## Biaxial strain in the (0001) plane required for a target effective electron mass in Sc3GaO6 (R3)

The target is an effective electron mass of 1.871 mₑ for Sc3GaO6 (R3), within 0.010 mₑ, and the setting to be found is the biaxial strain in the (0001) plane. All runs use PBEsol in VASP. The available settings are limited to -2, -1, 0, +1 and +2 %, and no runs are possible between or beyond them.

At −1 %, the first calculation gives 1.694 mₑ.

This is too low, and one run alone does not show which way to go, so a second run is made at −2 %. It gives 1.639 mₑ.

A linear estimate from the last two runs puts the target at about +2.2 %. We run the nearest available setting, +2 %, and get 1.876 mₑ.

That is within the accepted range of the target, so the search finishes here.